# Finding the biaxial strain in the (0001) plane that gives Ti4Al2CN (P-3m1) a chosen volume per atom

Our task is to find the biaxial strain in the (0001) plane at which Ti4Al2CN (P-3m1) has a volume per atom of 13.535 Å³, within 0.010 Å³. Calculations with SevenNet-0, run in SevenNet, will answer it. The choice is restricted to -1.5, -1, -0.5 and 0 %, since these are the only settings at which a run can be made.

The first run, at -1 %, gives 13.497 Å³. So far the value is too low. Physics gives a clear hint here: stretching a crystal usually gives it more volume. Following that hint, we move to -0.5 % and obtain 13.572 Å³. Linear interpolation between -1 % and -0.5 % suggests the target of 13.535 Å³ would be reached at about -0.75 %, but that is not one of the available settings. Neither -1 % nor -0.5 % lands within the tolerance. The closer one is -0.5 %, which gives 13.572 Å³.